We determine the biaxial strain in the (0001) plane for which the strain normal to the plane of ZrTiMn2O6 (R3) equals -1.42 % within 0.20 %, and we do so by running LDA calculations in VASP. For this question, the available settings are -1.5, -0.75, +0.75 and +1.5 %, and we cannot compute any values in between.

We start at -1.5 % and obtain 1.58 %. The current value is too high, and a crystal that is stretched in a plane usually gets thinner across it. The next setting is therefore +0.75 %. It returns -0.78 %. We fit a straight line to the last two runs and find the target at roughly +1.36 %. Running at +1.5 %, the nearest available setting, gives -1.55 %. This meets the target of -1.42 % within the tolerance, and the search finishes after three runs.